This section asks what strain along [001] under uniaxial stress brings the volume per atom of SrCuO2 (P4/mmm) to 13.04 Å³. A tolerance of 0.02 Å³ applies, and the calculations use HSE06 in the unnamed code. Calculations are available only at -1.5, -0.75, 0, +0.75 and +1.5 %.

The search begins at 0 %, which yields 13.19 Å³.

Because stretching a crystal usually gives it more volume, the search can respond to a value that is too high in a definite way. It continues with -0.75 %. That run gives 13.11 Å³.

The last two runs define a straight line that meets the target at roughly -1.41 %. The setting -1.5 % lies closest to this. It gives 13.04 Å³.

This result is within the tolerance. No further run is needed.